We looked among 10 crystals that contain cobalt for one whose Debye temperature came to 367 K, within 6 K, calculating one candidate after another with MACE-MPA-0 in MACE 0.3.16.

Each candidate's mean atomic mass was already available and is listed below.

```
candidate,structure,mean atomic mass (u)
Al5Co3,Im-3m,38.96
CrCoO3,R32,31.79
MnCo5NiPt,Immm,75.42
CoCuPd,P3m1,76.30
CdCoO2,P4/mmm,50.84
CrCoAsP,P3m1,54.21
CoPtB,Ima2,88.27
Zr2Co3Ni,R-3m,69.66
Fe3Co4Ni2Si3,P-3m1,50.41
Nb8FeCoSi2,P422,76.18
```

For crystals that contain cobalt, earlier results suggested that a higher mean atomic mass usually meant a lower Debye temperature, so the search followed that lead.

The search began with CdCoO2, which gave 463 K. Too high, and the search moved to a higher mean atomic mass, choosing Zr2Co3Ni (69.66 u), which gave 366 K. The match was close enough to 367 K, and the search among the crystals ended with this one.